Finding the biaxial strain in the (0001) plane that gives Li8HfO6 (R-3) the wanted minimum direct gap

The goal is a minimum direct gap of 6.21 eV for Li8HfO6 (R-3), within 0.04 eV. We change the biaxial strain in the (0001) plane and calculate the minimum direct gap with r2SCAN, using VASP. The crystal structures were relaxed beforehand with another method, PBEsol. The available settings are 0, +1.2, +2.4 and +3.6 %. No other values can be used.

We start at 0 %. The result is 6.41 eV. The first setting was at the edge of the range. Its result is too high. The remaining settings all lie on one side of it. Next comes +1.2 %, which gives 6.34 eV. A straight line through the last two points crosses the target near +3.4 %. The closest setting we can run is +3.6 %. It gives 5.91 eV. From the last two runs, a straight line points to about +1.9 %. We use +2.4 %, the nearest available setting. The result is 6.13 eV. Settings +1.2 % and +2.4 % sit next to each other. The target 6.21 eV falls between their results. Neither is close enough. The nearer one is +2.4 %, with 6.13 eV. Drawing a line between them, we reach the target at about +1.9 %.

Here are all the runs, listed in the order in which they were done.

\begin{tabular}{lr}
\hline
strain (\%) & minimum direct gap (eV) \\
\hline
0 & 6.41 \\
1.2 & 6.34 \\
3.6 & 5.91 \\
2.4 & 6.13 \\
\hline
\end{tabular}